We seek, among 10 crystals that contain zinc, a crystal whose minimum direct gap is 1.105 eV, to within 0.100 eV. Candidates are calculated one after another with SCAN in VASP. The crystal structures had been relaxed beforehand with a different method, PBE. The candidates and their known mean atomic masses appear in the table.

| candidate | mean atomic mass (u) |
|---|---|
| ZnCd4Te3S2 (R3m) | 96.19 |
| ZnGeO2 (R-3m) | 42.50 |
| MgZnO2 (P3m1) | 30.42 |
| Mg6ZnCdSe8 (C2/m) | 59.71 |
| Zn2As2O7 (C2/m) | 35.69 |
| Zn2P2O7 (C2/m) | 27.70 |
| LiZnSb (P6_3mc) | 64.69 |
| Mg4ZnTe3S2 (R3m) | 60.95 |
| Mg2Zn5CdO8 (R3m) | 38.49 |
| MgZnO2 (R-3m) | 30.42 |

Among crystals that contain zinc, a higher mean atomic mass has in earlier results mostly gone together with a smaller minimum direct gap. The search draws on this tendency.

We begin with ZnCd4Te3S2, which gives 0.385 eV. The value lies below the target. A lower mean atomic mass is called for, and LiZnSb, at 64.69 u, gives 0.417 eV. Too low a result points to a crystal with a lower mean atomic mass. The choice is Mg6ZnCdSe8, with 59.71 u. It yields 1.074 eV. With this result the target is met within the tolerance. This crystal is the answer, and the search took three runs.